The aim is to find the strain along [0001] under uniaxial stress that brings the uniaxial stress of Al2O3 (R3m) to 4.1 GPa, within 0.7 GPa. Each run is a rigid-ion Morse calculation in LAMMPS 22 Jul 2025. For reference, the available settings are -2.4, -1.2, +1.2 and +2.4 %, and no others.

Starting at +2.4 %, the calculation gives 6.7 GPa. So far the result is too high, and more stretching needs more tensile stress. The search therefore continues with +1.2 %, and the value becomes 3.6 GPa. The search is complete: +1.2 % gives 3.6 GPa, within the tolerance.